### The mean nearest-neighbour distance of HfSe2 (CdI2 type) as a function of share of Hf replaced by Zr

Calculations with PBE+D3(BJ), run in VASP, were set up to find the share of Hf replaced by Zr at which the mean nearest-neighbour distance of HfSe2 (CdI2 type) reached 2.6705 Å, give or take 0.0008 Å. Only a fixed set of settings was available for the simulations: 0, 33.3, 66.7 and 100 %.

The search began at 0 %, which gave 2.6661 Å. An extreme setting opened the search and produced a value below the target. The next step therefore went the only way left, to 66.7 %, where the result was 2.6704 Å. That settled it. The result lay within the tolerance, and two runs had been enough.